This example asks at which pressure the volume per atom of TaVO5 (Cmmm) equals 16.91 Å³, to within 0.03 Å³. We answer it by calculations in the unnamed code with r2SCAN. Calculations are available only at the following settings: 0, 1.5, 3, 4.5 and 6 GPa.

The search begins at 0 GPa, where the result is 17.09 Å³.

The value so far is too high. Since pressure lowers the volume per atom, the next setting should lie on the side this indicates, so we try 1.5 GPa. It gives 16.91 Å³. This meets the target. At 1.5 GPa the value is 16.91 Å³, and the search took two runs.